**Screening of crystals that contain mercury for a target minimum direct gap**

To identify a crystal with a minimum direct gap of 1.4 eV (tolerance 0.1 eV) among 10 crystals that contain mercury, HSE06 calculations were run in the unnamed plane-wave code for one candidate at a time. The geometries used here were taken from earlier relaxations with PBE. The following table gives the mean atomic mass of each candidate, which was available beforehand.

```
candidate           mean atomic mass (u)
ZnHgTeSe (R3m)                    118.14
HgCdTe2 (R3m)                     142.05
CdHgS2 (Pmn2_1)                    94.28
Cd3HgO4 (C2/m)                     75.23
ZnBe3Hg2Te6 (P3m1)                104.93
HgSO4 (F-43m)                      49.44
ZnHgTeSe (P3m1)                   118.14
ZnHgTeS (P-4m2)                   106.41
HgTe (P3_221)                     164.09
CdHgTeSe (P3m1)                   129.89
```

Earlier results for crystals that contain mercury showed that those with a higher mean atomic mass mostly had a smaller minimum direct gap. This guided the choice of candidates. A first calculation for ZnHgTeSe (R3m) yielded a minimum direct gap of 0.5 eV. Since the value fell short of the target, the next candidate had a lower mean atomic mass. This was CdHgS2 (94.28 u), which gave 1.2 eV. The straight line through the previous two results reached the target at a mean atomic mass of about 87.46 u. Among those left, Cd3HgO4 was nearest, at 75.23 u, and its result was 1.4 eV. This crystal was therefore the one sought, and the search ended.